Pressure and the lattice parameter a of LuYN2 (P-3m1)

This part of the data set records a search for the pressure that brings the lattice parameter a of LuYN2 (P-3m1) to 3.37 Å, to within 0.01 Å, using calculations with optB88-vdW in VASP 6.6.1. Because runs are possible only at 0, 4, 8, 12 and 16 GPa, any setting outside this list lies beyond what the data set can address.

The search begins at 16 GPa, where the result is 3.32 Å. The value so far was too low, and since pressure usually shortens the lattice parameters, the search moved to 12 GPa, which gave 3.34 Å.

That step moved toward the target without reaching it. Going further in the same direction, the run at 4 GPa gives 3.39 Å. According to a linear estimate based on the last two runs, the target is reached at about 7.2 GPa. The nearest available setting is 8 GPa, where the result is 3.36 Å. This is within the tolerance of the target, so the search ended here after four runs.